### Target mean nearest-neighbour distance for ZrPbAsN (P3m1): search over pressure

The aim is to find the pressure at which ZrPbAsN (P3m1) has a mean nearest-neighbour distance of 2.37 Å, to within 0.01 Å. Calculations use LDA in CP2K 2026.2. We can run the calculation at 0, 1, 2 and 4 GPa, but not at any other setting.

Starting from 0 GPa, the calculation returns 2.42 Å. Setting 1 GPa is tried next and gives 2.39 Å. The choice follows from the last result being too high, since pressure usually brings the atoms closer together. The straight line through the last two results meets the target at roughly 1.7 GPa. Running at the nearest setting, 2 GPa, gives 2.37 Å. The result is close enough to 2.37 Å, and no further runs are needed.